We want the biaxial strain in the (0001) plane that brings the density of ZrWN2 (P-6) to 11.00 g/cm³, with a tolerance of 0.02 g/cm³. To find it, we run calculations with r2SCAN in VASP at several settings. Only the settings -3, -2, -1 and 0 % are open to us, so we work with these.

As a starting point we take 0 %, which gives 10.69 g/cm³.

The current value is too low, and stretching a crystal usually lowers its density. Both together point to -1 % as the next setting. Running it gives 10.85 g/cm³.

A linear estimate from the last two runs puts the target at roughly -1.9 %. The nearest setting we can use is -2 %, which gives 11.01 g/cm³.

The result falls within the tolerance, so the search is finished after three runs.

Here is the complete list of runs, in the order in which they were done.

| strain (%) | density (g/cm³) |
|---|---|
| 0 | 10.69 |
| -1 | 10.85 |
| -2 | 11.01 |